Screening crystals of space group Cmc2_1 for a set value of effective electron mass

The goal is a crystal with an effective electron mass of 0.6 mₑ, within 0.1 mₑ, from among 9 crystals of space group Cmc2_1. Each candidate is computed separately using rev-vdW-DF2 in Quantum ESPRESSO 7.5.

Earlier calculations provide the following band gap for the candidates.

```
candidate  band gap (eV)
MgGeO2             1.847
ZnGeO2             1.276
BrF3               1.987
HgBr2              2.038
Sn2SbS2I3          0.679
HgI2               1.760
ScHO2              4.427
ZnSnO2             0.743
HgCl2              2.671
```

For crystals of space group Cmc2_1, earlier results indicate that the effective electron mass is mostly larger where the band gap is larger. This serves as a guide.

The calculation for HgBr2, the first candidate, yields 0.4 mₑ. The result falls short of the target. The next candidate should have a larger band gap, and HgCl2, at 2.671 eV, is chosen. It yields 0.5 mₑ. This crystal fulfils the condition. The search ends after two runs.